The aim is a shear modulus of 227.7 GPa for Ge (diamond), within 20.0 GPa, by changing the share of Ge replaced by C. Each setting was calculated with PBE, using GPAW. One thing to be aware of is that the setting cannot be varied freely. Runs are possible at 12.5, 50, 75 and 100 % and at no other values.

A first run at 50 % gives 146.2 GPa. That is too low, and one run alone does not tell which way to go, so the second run is at 100 %. It gives 521.1 GPa. Between 50 % and 100 % lies the target, and 75 % lies between them as well. At 75 % the value is 222.5 GPa. This result is within the tolerance, which ends the search. An interpolation between the runs puts exactly 227.7 GPa at about 75.4 %.